Sought is the crystal among 9 crystals that contain phosphorus with an effective electron mass of 0.352 mₑ, within 0.009 mₑ. The effective electron mass is calculated one candidate at a time with LAK in VASP 6.6.1. The crystal structures were relaxed with PBE before these calculations.

The band gap of each candidate is known from earlier calculations and is listed below.

```
candidate	band gap (eV)
RbKIn2B2P4H2O18 (P1)	4.8
Al5AsP4 (R3m)	2.0
Al3In3Sb2AsP3 (P31m)	0.5
InAgPCl (P3m1)	1.5
Al2Ga3P5 (I-4m2)	2.3
In3AsP2 (I-4m2)	1.0
Al3In3SbAs2P3 (P31m)	1.1
AlIn5P6 (P-4m2)	1.7
CaIn2AsP (P6_3mc)	0.8
```

For crystals that contain phosphorus, earlier calculations indicate that the effective electron mass is mostly larger where the band gap is larger. Candidates are selected with this in mind.

The first candidate is Al3In3Sb2AsP3, with an effective electron mass of 0.170 mₑ. Since the value is too low, Al5AsP4 is calculated next for its larger band gap of 2.0 eV. The result is 0.355 mₑ. A value of 0.355 mₑ is obtained for Al5AsP4, meeting the target of 0.352 mₑ. Two runs were needed in total.